## Target substitution energy: a search across point defects in crystals that contain selenium

Among 10 point defects in crystals that contain selenium, I searched for one whose substitution energy equals 3.11 eV to within 0.09 eV, using HSE06 calculations in VASP 6.6.1, one candidate at a time. The distance to the site's neighbours of each candidate is known from earlier calculations and is listed below.

| candidate | crystal structure | defect | mean distance to neighbours (Å) |
|---|---|---|---|
| CdSe | rock salt | S-doped, cell of 54 atoms | 2.78 |
| Ga2CuAgTe2Se2 | C2 | Sb-doped, cell of 40 atoms | 2.62 |
| Mo3Se4 | R-3 | I-doped, cell of 28 atoms | 2.76 |
| Ga4SnSb2Se | I-42m | As-doped, cell of 40 atoms | 2.49 |
| MgSe | zinc blende | Sn-doped, cell of 54 atoms | 2.85 |
| InAgSe2 | I-42d | Ga-doped, cell of 40 atoms | 2.43 |
| ScZrAgSe4 | Imma | Te-doped, cell of 56 atoms | 2.84 |
| ScInSe2 | R3m | As-doped, cell of 52 atoms | 2.78 |
| PbSe | rock salt | Cr-doped, cell of 54 atoms | 2.82 |
| AlCdAsSe | R3m | Sn-doped, cell of 28 atoms | 2.72 |

To choose among the candidates, I relied on earlier results for point defects in crystals that contain selenium: in these, the substitution energy is mostly higher where the distance to the site's neighbours is larger. For the first candidate, Cr-doped PbSe, the calculation gives 0.23 eV. Because this is too low, I picked Sn-doped MgSe next, with a larger distance to the site's neighbours (2.85 Å). The calculation yields 3.06 eV. With this result, the crystal meets the target value 3.11 eV, and no further candidates were needed.